# Determining the biaxial strain in the (001) plane needed for a given mean nearest-neighbour distance of Si7Ge (P-43m)

The task is to find the biaxial strain in the (001) plane at which Si7Ge (P-43m) has a mean nearest-neighbour distance of 2.3529 Å, allowing a deviation of 0.0020 Å. To do so, we perform calculations with PET-MAD-S 1.6 in UPET 0.3.1. It should be kept in mind that runs are possible at -2.4, -1.2, 0, +1.2 and +2.4 % and at no other settings.

Our starting point is −2.4 %, which gives 2.3432 Å. The value so far is too low. We know that stretching a crystal usually moves its atoms apart, so the next setting to try is −1.2 %. It gives 2.3537 Å. Since this value is close enough to the target of 2.3529 Å, the search is complete. It took two runs.